## Finding the strain along [001] under uniaxial stress that gives Ti2Ta2AlRu5 (Amm2) a chosen volume per atom

The target is a volume per atom of 14.77 Å³ for Ti2Ta2AlRu5 (Amm2), within 0.01 Å³. The setting to vary is the strain along [001] under uniaxial stress. Each run uses r2SCAN in VASP 6.6.1. Only the following settings can be computed: -2, -1, 0, +1 and +2 %.

The search begins at -1 %. This gives 14.73 Å³. The value so far is too low. We know that stretching a crystal usually gives it more volume. The next setting is therefore 0 %. It gives 14.79 Å³. The target 14.77 Å³ lies between the results for -1 % and 0 %. No setting exists between these two. Neither result is within the tolerance. The best available is 0 %, giving 14.79 Å³. A line through both results meets the target at roughly -0.3 %.